Target: a band gap of 5.8 eV, within 0.2 eV. Candidates: 10 crystals of space group R-3. Method: PBE+D3(BJ) in CP2K, one candidate per run. Known values of volume per atom from earlier calculations:

```
candidate,volume per atom (Å³)
Al2O3,9.0
MgGeO3,10.1
GaInS3,20.2
GaInSe3,23.8
MgSiO3,9.0
CaZnC2O6,10.9
ZnSiO3,9.2
ZnSnO3,11.8
AlGaO3,9.3
MgSnO3,11.7
```

The choice follows a trend from earlier results for crystals of space group R-3: where the volume per atom is larger, the band gap is mostly smaller. A first calculation, for ZnSnO3, gives 1.2 eV. Since this is too low, a crystal with a smaller volume per atom is taken next: Al2O3, with a volume per atom of 9.0 Å³, which gives 5.8 eV. This crystal matches the target of 5.8 eV. No further candidates are needed.